Of 12 crystals that contain germanium, one is sought whose mean nearest-neighbour distance is 2.01 Å, within 0.03 Å. Runs use r2SCAN in VASP, one candidate after another.

Known in advance for every candidate is its mean atomic mass, given here.

| candidate | structure | mean atomic mass (u) |
|---|---|---|
| SiGe2Sn | P-4m2 | 73 |
| CaGe2 | rutile | 62 |
| Si3Ge4Pb | Cm | 73 |
| TaSi5Ge3C3 | Cm | 48 |
| GeSnC2 | Cm | 54 |
| TiMoSi2Ge2 | C2 | 58 |
| NbGe2 | P6_222 | 79 |
| HfSiGe2 | P-4m2 | 88 |
| ZrZn4SiGeSnN8 | P1 | 43 |
| Si4GeSn | Cm | 51 |
| TiWSi2Ge2 | P4mm | 72 |
| Si2GeSnTe8 | P3 | 106 |

Earlier results suggest a rule for crystals that contain germanium. Those with a higher mean atomic mass mostly show a larger mean nearest-neighbour distance, and the next candidate is picked accordingly.

1. The first candidate is TiMoSi2Ge2, with a mean nearest-neighbour distance of 2.54 Å.
2. Since the value is too high, ZrZn4SiGeSnN8 is chosen for its lower mean atomic mass of 43 u. Its result is 1.89 Å.
3. A straight line through the last two results puts the target at a mean atomic mass of about 46 u. Of those left, TaSi5Ge3C3 comes nearest (48 u) and gives 2.02 Å.

That settles it: TaSi5Ge3C3, with 2.02 Å, meets the target.